# Finding the pressure that gives SrTa2Bi2O9 (I4/mmm) a wanted minimum direct gap

For SrTa2Bi2O9 (I4/mmm) I look for the pressure that brings the minimum direct gap to 2.546 eV within 0.004 eV. The runs are AM05 calculations done in SIESTA. The structures used here had been relaxed beforehand with r2SCAN, not with the method of the calculations themselves. Only the settings 0, 2, 4 and 6 GPa are open to calculation.

A first calculation at 0 GPa yields 2.560 eV.

I began at an extreme setting, and the value came out too high. That leaves the settings on a single side, and of these I take 4 GPa next. The result is 2.536 eV.

From the last two runs, a straight line points to about 2.3 GPa. At 2 GPa, the nearest available setting, the result is 2.547 eV.

This is within the tolerance, so I stop here.

The table below gathers every run from this entry, in the order I carried them out.

| pressure (GPa) | minimum direct gap (eV) |
|---|---|
| 0 | 2.560 |
| 4 | 2.536 |
| 2 | 2.547 |